**Adjustment of pressure to set the lattice parameter a of ZrO2 (fluorite)**

The aim was to find the pressure at which the lattice parameter a of ZrO2 (fluorite) reached 5.0622 Å, within 0.0020 Å. This was answered with PBE calculations in GPAW 26.7.0. Runs were possible only at the following settings: 0, 2, 4 and 6 GPa.

A first run at 0 GPa gave 5.1020 Å.

The next setting, 4 GPa, was chosen on the side indicated by the fact that pressure usually shortens the lattice parameters, as the value so far was too high. It gave 5.0744 Å.

The last two runs, joined by a straight line, met the target near 5.8 GPa. The next run used 6 GPa, as near as was available, and gave 5.0614 Å.

This was close enough to 5.0622 Å, and the search was closed after three runs.